GeSnN2 (Ima2): adjusting biaxial strain in the (001) plane to reach a chosen mean nearest-neighbour distance

We look for the biaxial strain in the (001) plane that gives GeSnN2 (Ima2) a mean nearest-neighbour distance of 1.9491 Å, to within 0.0004 Å, using PBEsol in VASP 6.6.1. The setup allows runs at -2.25, -1.5, -0.75 and 0 % and at no other settings.

Starting point 0 %. Result: 1.9549 Å. So far the value is too high, and stretching a crystal usually moves its atoms apart. This points to -1.5 % as the next setting. It gives 1.9493 Å. The value is close enough to 1.9491 Å, so the search closes after two runs.